We look for the biaxial strain in the (11-20) plane at which MgZnO2 (R-3m) has a density of 5.27 g/cm³ (to within 0.01 g/cm³), using PBEsol in CP2K 2026.2. Runs can be performed at -1.5, -0.75, 0, +0.75 and +1.5 %, but not at any intermediate setting.

Our first run is at 0 % and gives 5.17 g/cm³.
The value we have is too low, and stretching a crystal usually lowers its density. This places the next run at −0.75 %, which returns 5.22 g/cm³.
Drawing a straight line through the latest two points puts the target near −1.50 %. At −1.5 %, the closest setting, the result is 5.27 g/cm³.
This lies within the tolerance, which completes the search.